**Identifying a crystal with a specified density among crystals that contain titanium**

This section reports on a search among 12 crystals that contain titanium for one with a density of 7.75 g/cm³, with a tolerance of 0.30 g/cm³. Each candidate is calculated in turn with r2SCAN in VASP. Each candidate's mean atomic mass, known beforehand, is given in the following table.

```json
[
  {"candidate": "Ti3Pt5", "structure": "I4/mmm", "mean atomic mass (u)": 139.9},
  {"candidate": "TiPbO4", "structure": "I4_1/a", "mean atomic mass (u)": 53.2},
  {"candidate": "TiCd", "structure": "P4/nmm", "mean atomic mass (u)": 80.1},
  {"candidate": "TiO2", "structure": "P2_1/c", "mean atomic mass (u)": 26.6},
  {"candidate": "TiAl", "structure": "P4/mmm", "mean atomic mass (u)": 37.4},
  {"candidate": "TiAl3", "structure": "I4mm", "mean atomic mass (u)": 32.2},
  {"candidate": "TiAl", "structure": "CsCl type", "mean atomic mass (u)": 37.4},
  {"candidate": "TiRh", "structure": "CsCl type", "mean atomic mass (u)": 75.4},
  {"candidate": "TiO2", "structure": "I4_1/amd", "mean atomic mass (u)": 26.6},
  {"candidate": "TiTe", "structure": "rock salt", "mean atomic mass (u)": 87.7},
  {"candidate": "TiSi2", "structure": "Cmcm", "mean atomic mass (u)": 34.7},
  {"candidate": "TiHg2", "structure": "fluorite", "mean atomic mass (u)": 149.7}
]
```

Earlier results for crystals that contain titanium show that those with a higher mean atomic mass mostly have a higher density, and this guides the choice of candidates.

The first candidate is TiO2 (I4_1/amd), whose density comes out as 3.86 g/cm³. The result lies below the target. Accordingly, TiRh was selected, whose mean atomic mass of 75.4 u is higher. Its calculation yielded 8.44 g/cm³. The result lies above the target. Accordingly, TiPbO4 was selected, whose mean atomic mass of 53.2 u is lower. Its calculation yielded 7.61 g/cm³. This crystal meets the requirement, and the search is accordingly closed.